Screening crystals that contain nitrogen for a chosen transverse speed of sound

The question is which of 14 crystals that contain nitrogen has a transverse speed of sound of 4.3 km/s within 0.1 km/s. To answer it, we calculate the transverse speed of sound with PET-MAD-S 1.6 in UPET 0.3.1, taking the candidates one by one.

To steer the search we use the mean atomic mass, which is already known for every candidate, as shown in the table below.

```
candidate           mean atomic mass (u)
Y2ScInN4 (C2/m)                       49
Y2ScAlGaN5 (Cm)                       39
Ti2NbCN2 (I4/mmm)                     38
Zr2N2O (I4/mmm)                       45
Nb2MoN3 (Cmcm)                        54
ZnSiN2 (R3m)                          30
TaN (P-62m)                           97
HfVCN (R3m)                           64
ZrHf2C2N (I4mm)                       81
MgZn3Si2Sn2N8 (C2)                    39
YGaN2 (P3m1)                          47
SiGe5N8 (I-4)                         36
HfGe5N8 (R-3m)                        47
Al4GaInN6 (Pm)                        31
```

Among crystals that contain nitrogen, a higher mean atomic mass has mostly gone together with a lower transverse speed of sound in earlier results. We use this trend to decide which candidate to try next. The first candidate is ZrHf2C2N, and the calculation gives a transverse speed of sound of 3.9 km/s. As the last result is too low, we pick HfVCN, whose mean atomic mass of 64 u is lower, and find 4.0 km/s. Since the value is too low, the search turns to a lower mean atomic mass, choosing Nb2MoN3 (54 u). It gives 4.4 km/s. The result lies close enough to the target of 4.3 km/s, and this crystal is therefore the one sought.